We want the share of Nb replaced by Ti at which NbN (NiAs type) has a lattice parameter a of 3.020 Å, give or take 0.002 Å. The runs below use MACE-MPA-0 in MACE. The settings available are 0, 5.56, 12.5 and 25 %. No other values can be run.

The first run, at 25 %, gives 3.005 Å. The first run already used the setting at the end of the range, and the value came out too low. That leaves only the settings on one side to try, so the next run was 5.56 %. It gave 3.029 Å. Fitting a straight line to the last two runs suggests 12.8 %. The closest setting on offer is 12.5 %, and the result is 3.021 Å. That is within the tolerance, so the search stops here.